We search 12 films with (11-20) faces for a surface energy of 0.69 J/m² within 0.06 J/m², calculating each candidate separately with SevenNet-0+D3(BJ) in SevenNet.

The following table lists the mean nearest-neighbour distance for each candidate, taken from earlier calculations.

```
candidate          crystal structure    film  mean nearest-neighbour distance (Å)
Zn5Te2Se2S(11-20)                R3m   6.1 Å                               2.4339
Ga2AsP(11-20)                    R3m   5.8 Å                               2.3621
Ga2CuAgO4(11-20)               P-6m2   4.5 Å                               1.8828
ZnCdTeSe(11-20)                  R3m   6.6 Å                               2.5232
GaAlP2(11-20)                   P3m1   7.7 Å                               2.3329
Ga5As3P2(11-20)                  R3m   3.9 Å                               2.3797
ZnSiN2(11-20)                   R-3m   8.5 Å                               1.8538
NaRhO2(11-20)                   R-3m   7.8 Å                               2.1052
Al2AsP(11-20)                   P3m1   9.8 Å                               2.3734
Al2O3(11-20)                     R-3   9.6 Å                               1.8189
Mg2ZnCdS4(11-20)                P3m1  10.1 Å                               2.3840
ScAlInN3(11-20)                 P3m1   9.4 Å                               2.0336
```

The search draws on a trend from earlier results: films with (11-20) faces with a larger mean nearest-neighbour distance mostly have a lower surface energy.

First, we calculate Al2O3(11-20) and obtain 1.98 J/m². That is too high, so the next candidate has a larger mean nearest-neighbour distance: Ga2AsP(11-20), at 2.3621 Å. It gives 0.90 J/m². A linear estimate through the last two results gives a mean nearest-neighbour distance of about 2.4677 Å for the target. Zn5Te2Se2S(11-20), at 2.4339 Å, comes closest among those left and yields 0.49 J/m². The last two results, joined by a straight line, point to a mean nearest-neighbour distance of about 2.3989 Å. Of the candidates left, Mg2ZnCdS4(11-20) lies closest with 2.3840 Å. It gives 0.71 J/m². This is the crystal the search looks for, so the search stops.